Tuning the mean nearest-neighbour distance of Cs2BrCl (P4/mmm) by biaxial strain in the (001) plane

The target is a mean nearest-neighbour distance of 3.637 Å for Cs2BrCl (P4/mmm), with a tolerance of 0.005 Å. We vary the biaxial strain in the (001) plane and compute each setting with PET-OMAD-S in UPET. The setup permits runs at 0, +1.2, +2.4 and +3.6 %. No intermediate or further settings enter the calculation.

We start at +2.4 % and obtain 3.621 Å.

The current value is too low. Since stretching a crystal usually moves its atoms apart, the search moves to +3.6 %, which gives 3.647 Å. The search ends without a match. Settings +2.4 % and +3.6 % sit next to each other and their results enclose 3.637 Å, yet both miss the tolerance. The nearer one is +3.6 % at 3.647 Å. Interpolating linearly between them gives roughly +3.1 %.